Among 12 crystals that contain oxygen, one with a density of 5.35 g/cm³ is wanted, to within 0.10 g/cm³. The density is obtained for each candidate in turn with PBE, using VASP 6.6.1.

The search is guided by the mean atomic mass, known for all candidates and given below.

\begin{tabular}{lrr}
\hline
candidate & structure & mean atomic mass (u) \\
\hline
Mg5Zn2O7 & I4/mmm & 26.02 \\
ScGa3O6 & P-3m1 & 35.01 \\
HfZn2SnO6 & R3 & 52.40 \\
MgZnSi4O10 & Amm2 & 22.63 \\
CaZrRu2O6 & R32 & 42.94 \\
PbSO3 & P2\_1/m & 57.45 \\
LuNb2AlO8 & Cm & 42.98 \\
NaSc2AuO4 & C2/m & 46.73 \\
Sr2TlAgO4 & P4/mmm & 68.94 \\
Nb2VSbO10 & Pm & 37.04 \\
HfGe3O8 & Pmmm & 43.70 \\
NaMnFeO4 & Imma & 28.25 \\
\hline
\end{tabular}

The choice is guided by earlier results for crystals that contain oxygen: within that group, those with a higher mean atomic mass mostly show a higher density.

The search starts with HfZn2SnO6, which gives 7.36 g/cm³.

The result is above the target, which points to a crystal with a lower mean atomic mass. NaMnFeO4, whose mean atomic mass is 28.25 u, gives 4.12 g/cm³.

A straight line through the last two results puts the target at a mean atomic mass of about 37.42 u. Of the candidates left, Nb2VSbO10 comes closest (37.04 u), and it gives 4.55 g/cm³.

Too low, so the search moves to a higher mean atomic mass. NaSc2AuO4, at 46.73 u, yields 5.41 g/cm³.

The crystal sought has therefore been found, after four runs.